**Locating a required density of states near the Fermi level among crystals of space group Immm that contain silicon**

The question is which of 17 crystals of space group Immm that contain silicon reaches a density of states near the Fermi level of 0.57 states/eV per atom to within 0.01 states/eV per atom. Candidates are calculated one after another with PBE in CP2K 2026.2.

The mean nearest-neighbour distance of each candidate is known from earlier calculations and is listed below.

| candidate | mean nearest-neighbour distance (Å) |
|---|---|
| CoNi2Si6 | 2.326 |
| Ni2RuSi6 | 2.367 |
| Co2PtSi6 | 2.346 |
| HfSi2 | 2.691 |
| ZrTaSi2 | 2.645 |
| CoRu2Si6 | 2.321 |
| TiSi2 | 2.641 |
| CoPt2Si6 | 2.368 |
| CoPd2Si6 | 2.369 |
| TiTaSi2 | 2.577 |
| TaNbSi2 | 2.597 |
| Co2PdSi6 | 2.345 |
| Hf2Nb2SiN5 | 2.131 |
| NiRu2Si6 | 2.353 |
| Co2RuSi6 | 2.340 |
| Pd2Pt4Si2Ge | 2.489 |
| TiNbSi2 | 2.587 |

Within crystals of space group Immm that contain silicon, the mean nearest-neighbour distance and the density of states near the Fermi level have so far tended to rise together, those with a larger mean nearest-neighbour distance mostly having a higher density of states near the Fermi level. This informs the selection.

The first candidate is Pd2Pt4Si2Ge, and its density of states near the Fermi level comes out at 0.29 states/eV per atom.

Too low. Moving to a larger mean nearest-neighbour distance, the search takes HfSi2, whose mean nearest-neighbour distance is 2.691 Å, and obtains 0.56 states/eV per atom.

That identifies the crystal in question, and the search stops here.